Using GPAW with r2SCAN, the electron affinity is calculated for one candidate at a time, to find which of 8 films that contain arsenic has a value of 3.665 eV, within 0.020 eV. The crystal structures used here had been relaxed beforehand with a different method, PBE.

The table below lists the band gap of each candidate, taken from earlier calculations.

| candidate | crystal structure | film | band gap (eV) |
|---|---|---|---|
| LiBeAs(100) | – | 9 Å, Li at the surface | 1.43 |
| InAs(110) | zinc blende | 8.7 Å | 1.07 |
| Al3Ga2As2P3(100) | Imm2 | 7.9 Å | 1.64 |
| AlGa2In3As3P3(10-10) | P31m | 12.3 Å | 1.39 |
| AlGaSbAs(010) | Cm | 4.2 Å | 1.91 |
| In3AsP2(100) | I-4m2 | 8.5 Å | 1.32 |
| GaAlAs2(11-20) | R3m | 6.1 Å | 0.61 |
| Ga5AsP4(100) | Imm2 | 3.9 Å | 2.18 |

For films that contain arsenic, previous calculations suggest that a larger band gap usually goes together with a smaller value of the electron affinity. The search made use of this trend. The first calculation is for InAs(110) and gives 4.095 eV. Since the result is above the target, a crystal with a larger band gap is chosen next. This is LiBeAs(100), whose band gap is 1.43 eV, and it gives 2.994 eV. The last two results give a straight line. The target lies at a band gap of about 1.21 eV. Of the candidates left, In3AsP2(100) is closest (1.32 eV). It gives 4.008 eV. A straight line through the two latest results points to a band gap near 1.36 eV. The remaining candidate closest to this is AlGa2In3As3P3(10-10) (1.39 eV). The calculation yields 3.814 eV. At this point the search has to end. The results so far, read together with the rule we followed, point to a band gap somewhere between 1.39 eV and 1.43 eV, but there is no candidate left to try in that interval. Of the four runs, the one for AlGa2In3As3P3(10-10) came nearest, giving 3.814 eV.